Locating a desired bulk modulus among crystals that contain oxygen

The question here is which of 13 crystals that contain oxygen has a bulk modulus of 224.7 GPa, within 6.0 GPa. I calculated the bulk modulus for one candidate at a time with SevenNet-l3i5 in SevenNet. Earlier calculations provide the following values of the volume per atom for the candidates.

| candidate | structure | volume per atom (Å³) |
|---|---|---|
| NaAgO | P4/mmm | 16.046 |
| Rb3KNiHgO4 | Amm2 | 24.037 |
| Sr2SiO4 | I4/mmm | 12.364 |
| Hf2SiGeO8 | C222 | 12.043 |
| GdGaO3 | R3c | 11.832 |
| KLiTa2O6 | Fm-3m | 12.762 |
| LaScTa2O8 | Cm | 13.913 |
| BaTiO3 | cubic perovskite | 13.137 |
| LuYTa2O8 | P2 | 12.648 |
| LuNbO4 | P2_1 | 11.993 |
| LaYTaNbO8 | P2 | 13.386 |
| Zn2WGeO6 | R3 | 12.504 |
| TiNbV2O8 | Pmmm | 11.054 |

For crystals that contain oxygen, earlier results indicate that the bulk modulus is mostly lower where the volume per atom is larger. I chose the candidates accordingly.

1. A first calculation for NaAgO gave 52.8 GPa.
2. This is too low, so I turned to a crystal with a smaller volume per atom: TiNbV2O8, whose volume per atom is 11.054 Å³. It gave 224.5 GPa.

This crystal is the one that was sought, and the search ended after two runs.